Screening point defects in crystals that contain scandium for a given defect formation energy

We search 13 point defects in crystals that contain scandium for a defect formation energy of 2.73 eV, within 0.20 eV. Each candidate is calculated in turn with MACE-MPA-0 in MACE.

The outward shift of the neighbours of each candidate is known from earlier calculations. The values are listed below.

| candidate | crystal structure | defect | mean outward shift of neighbours (Å) |
|---|---|---|---|
| YScInN3 | P3m1 | In vacancy (site 2 of 2), cell of 35 atoms | 0.14 |
| Sc4Te3Se3 | – | Se vacancy (6-fold site), sheet, cell of 19 atoms | 0.08 |
| LaSc2GaO6 | R3 | Sc vacancy (site 2 of 2), cell of 39 atoms | 0.30 |
| ScNi2Si2 | I4/mmm | Ni-on-Si antisite, cell of 25 atoms | 0.00 |
| Y2ScAlO6 | P-6m2 | O vacancy (next to 3 Sc), cell of 29 atoms | 0.05 |
| ThSc3As4 | Pm-3m | Sc vacancy, cell of 31 atoms | 0.08 |
| ScAl2GaP4 | P4/mmm | Ga-on-Sc antisite, +3% biaxial strain in the (001) plane, cell of 32 atoms | −0.06 |
| ScTaZnRe | F-43m | Zn-on-Sc antisite, cell of 32 atoms | −0.04 |
| Sc3AlGa2N6 | Cm | Ga vacancy (site 1 of 2), cell of 35 atoms | 0.28 |
| CaScPt4 | F-43m | Ca-on-Sc antisite, cell of 24 atoms | 0.04 |
| Sc2GaN3 | P3m1 | Ga-on-Sc antisite (site 2 of 4), cell of 36 atoms | −0.09 |
| Sc2Al3InN6 | Amm2 | N vacancy (site 5 of 6), cell of 23 atoms | 0.02 |
| ScGaCu2O4 | P-3m1 | Ga vacancy, cell of 31 atoms | 0.19 |

Among point defects in crystals that contain scandium, earlier results link a larger outward shift of the neighbours to a higher defect formation energy in most cases. This guides the search.

The Ga vacancy in Sc3AlGa2N6 is calculated first. It gives 4.76 eV. Too high. The next candidate should have a smaller outward shift of the neighbours. The Ga vacancy in ScGaCu2O4, at 0.19 Å, gives 5.97 eV. The result for the Ga vacancy in ScGaCu2O4 moved away from the target. This goes against the rule of thumb. So the outward shift of the neighbours is not all that counts. The search goes on. Since the result is too high, the O vacancy in Y2ScAlO6 comes next. Its outward shift of the neighbours of 0.05 Å is smaller. The calculation gives 6.54 eV. For the O vacancy in Y2ScAlO6, the value moved away from the target, contrary to the rule of thumb. The outward shift of the neighbours alone does not decide the result. We continue. Since the result is too high, the Ga-on-Sc antisite in Sc2GaN3 comes next. Its outward shift of the neighbours of −0.09 Å is smaller. The calculation gives 2.71 eV. This crystal meets the target of 2.73 eV. No more candidates need testing.